This search covers 10 crystals that contain nitrogen, and the aim is a Young's modulus of 378.5 GPa within 10.0 GPa. Candidates are calculated one by one with LDA in GPAW 26.7.0. Earlier calculations give the formation energy of each candidate, as listed below.

```
candidate	structure	formation energy (eV/atom)
TaN	rock salt	-1.2951
TiIn3N4	Pm-3m	-0.2927
InN	rock salt	-0.0113
B2PN	P3m1	-0.4195
ZrHfN2	P4/mmm	-2.1738
YScAlN3	P3m1	-1.8388
ScAlInN3	P3m1	-1.1945
Au3N	ReO3 type	0.8599
Ti3InN4	Pm-3m	-1.3511
InN	wurtzite	-0.1825
```

For crystals that contain nitrogen, earlier results point to a link: a higher formation energy usually comes with a lower Young's modulus. The search uses this as a guide. For Au3N, the first candidate, the Young's modulus comes out as 74.3 GPa. The value lies below the target, so the search turns to a lower formation energy and takes Ti3InN4, at -1.3511 eV/atom. This gives 403.4 GPa. The last two results, joined by a straight line, point to a formation energy near -1.1838 eV/atom. Next is ScAlInN3, whose formation energy of -1.1945 eV/atom is closest, and it gives 341.2 GPa. Too low. Next comes TaN, whose formation energy is lower, at -1.2951 eV/atom, and its result is 374.8 GPa. That value lies close enough to 378.5 GPa, and this crystal ends the search after four runs.